The goal is a volume per atom of 21.6 Å³, within 0.6 Å³, for BeTe (zinc blende). The setting to adjust is the share of Be replaced by Mg, and each run uses PBEsol in Quantum ESPRESSO 7.5. Keep in mind that calculations are possible at 0, 25, 75 and 100 % only.

We start at 25 % and obtain 24.7 Å³. Next, to find out which way to move from a value that is too high, we run at 100 %: 33.4 Å³. The last step went the wrong way, so the next run is at 0 %, on the other side. It gives 22.0 Å³. The target of 21.6 Å³ is now met within the tolerance, and the search is complete.